Among 11 gallium-doped crystals, one with a substitution energy of 4.37 eV, within 0.09 eV, was sought. Candidates were calculated one after another with PBEsol, using VASP. The following table lists the change in volume per atom of every candidate, as obtained in earlier calculations.

```
candidate    crystal structure                      defect  change in volume (%)
Si3GeO8                   Immm  Ga-doped, cell of 36 atoms                  2.28
Ni2MoSi3                   R3m  Ga-doped, cell of 24 atoms                  0.82
Si2GeSnC2                 P3m1  Ga-doped, cell of 24 atoms                 -0.81
Zn3Hg2Se3S2                R3m  Ga-doped, cell of 30 atoms                 -0.50
ZnCd3Se2S2                P3m1  Ga-doped, cell of 32 atoms                  1.12
HfSiC2                    P3m1  Ga-doped, cell of 36 atoms                  1.01
Al2Ni                   I4/mmm  Ga-doped, cell of 27 atoms                  0.07
NiSiAs            half-Heusler  Ga-doped, cell of 24 atoms                  0.32
Al2In                CdI2 type  Ga-doped, cell of 27 atoms                  0.34
Zn3CdSeS3                  R3m  Ga-doped, cell of 32 atoms                 -0.05
RuO2                  P4_2/mnm  Ga-doped, cell of 24 atoms                 -0.07
```

For gallium-doped crystals, earlier results indicated that the substitution energy was mostly higher where the change in volume per atom was larger. This rule guided the search.

The calculation for Ga-doped HfSiC2, the starting candidate, gave 1.92 eV. Too low. The search moved to a larger change in volume per atom and chose Ga-doped Si3GeO8, at 2.28 %, which gave 4.38 eV. This crystal matched the target of 4.37 eV, and the search was ended after two runs.